This report follows a search among 12 crystals that contain magnesium. The target is an effective electron mass of 0.468 mₑ within 0.020 mₑ, and we calculate each candidate with PBE in Quantum ESPRESSO 7.5. The following table collects the band gap of the candidates from earlier calculations.

```
candidate     structure  band gap (eV)
Mg3ZnO4            Imm2            2.4
Mg2Zn5CdS8          R3m            1.7
MgHfSi2O7            C2            5.0
SrMg2As2          P-3m1            1.4
CaMgH4           P2_1/m            2.4
Mg2ZnCdO4            Pm            1.3
MgCdO2               Cm            1.1
MgZn2CdTe4         P3m1            1.0
MgZnCd2O4          P3m1            0.4
Mg4SiGe2SnN8         P1            2.5
Mg7Te2Se2S3        Imm2            1.9
Sr2CaMgF8        I4/mmm            6.2
```

Among crystals that contain magnesium, a larger band gap mostly goes with a larger effective electron mass, according to earlier results. The search uses this to pick candidates. The search begins with Mg2Zn5CdS8. Its effective electron mass is 0.183 mₑ. Too low. We therefore turn to MgHfSi2O7, whose band gap is larger at 5.0 eV, and obtain 0.590 mₑ. To bring the value down, we take Mg4SiGe2SnN8, a crystal with a smaller band gap of 2.5 eV. The result is 0.259 mₑ. The search ends without a match. The results so far and the rule that guides the search place the wanted crystal at a band gap between 2.5 eV and 5.0 eV, but none of the untried candidates falls in that range. The closest result is that of MgHfSi2O7, at 0.590 mₑ.